Which of 13 crystals that contain zinc has a minimum direct gap of 0.914 eV, within 0.100 eV? We calculate the minimum direct gap one candidate at a time with PBE in VASP 6.6.1.

Each candidate's mean atomic mass is known beforehand and given below.

```
candidate           mean atomic mass (u)
ZnSnSeS (P3m1)                     73.78
Zn4CdSe5 (I-4m2)                   76.88
CaZnPt2F12 (P-1)                   45.22
Zn2GePbO6 (R3)                     50.66
Zn4HgS5 (I-4m2)                    62.24
Zn6CdTe5Se2 (R3m)                  92.90
MgZnCd2O4 (Pm)                     47.31
ZnGeN2 (R-3m)                      41.51
Zn6Te5S (Cm)                       88.53
Zn3PbTeSe2S (Pm)                   90.12
Mg2ZnO3 (Immm)                     27.00
Zn3Cd2TeSe4 (Imm2)                 86.44
ScZn2Al3O8 (Cm)                    27.48
```

Earlier results for crystals that contain zinc show that those with a higher mean atomic mass mostly have a smaller minimum direct gap. This guides the choice of candidates. A first run on CaZnPt2F12 yields 2.200 eV. With the result too high, we turn to Zn4CdSe5, which has a higher mean atomic mass (76.88 u). Result: 0.926 eV. Target met: Zn4CdSe5 yields 0.926 eV, using two runs in total.